Target: a mean nearest-neighbour distance of 2.6632 Å for Cd4Te2SeS (Pm), to within 0.0020 Å. Variable: pressure. Calculations: MACE-MPA-0, MACE 0.3.16. Calculations are available only at 0, 0.5, 1, 1.5 and 2 GPa.

The search begins at 0.5 GPa with a result of 2.6735 Å. It is known that pressure usually brings the atoms closer together. As the value so far is too high, the search continued with 1 GPa. The result was 2.6634 Å. This is within the tolerance of the target, and the search ends.